I looked for the biaxial strain in the (0001) plane at which Y2AlInN4 (P3m1) has a mean nearest-neighbour distance of 2.1057 Å, within 0.0004 Å. The runs used CHGNet 0.3.0 in the chgnet package. Keep in mind that the settings are limited to -1, -0.5, 0, +0.5 and +1 %.

At 0 %, the result was 2.1032 Å.

We are too low at this point. It is known that stretching a crystal usually moves its atoms apart. That points to +0.5 %, which gives 2.1055 Å. This lies within the tolerance of the target. The search took two runs.